We search for the pressure that brings the minimum direct gap of Zn4SeS3 (P3m1) to 1.661 eV, with a tolerance of 0.010 eV. Each run uses WC in Quantum ESPRESSO. Structure relaxation was done separately, with PBEsol, before these runs. The calculations can be set up for the following settings and no others: 0, 1.5, 3 and 4.5 GPa.

A first run at 0 GPa returns 1.491 eV. The first result, taken at an end of the range, was too low. This leaves only one direction open. Running with 1.5 GPa gives 1.564 eV. A straight line through the last two points hits the target at about 3.5 GPa. At 3 GPa, the closest available, we obtain 1.632 eV. The last step went the right way but not far enough. The next run, at 4.5 GPa, gives 1.696 eV. The target of 1.661 eV falls between the results for 3 GPa and 4.5 GPa. These are neighbouring settings, and no setting between them is available. Neither result is close enough. The nearest is 3 GPa, with 1.632 eV, and a straight line between the two results reaches the target at roughly 3.7 GPa.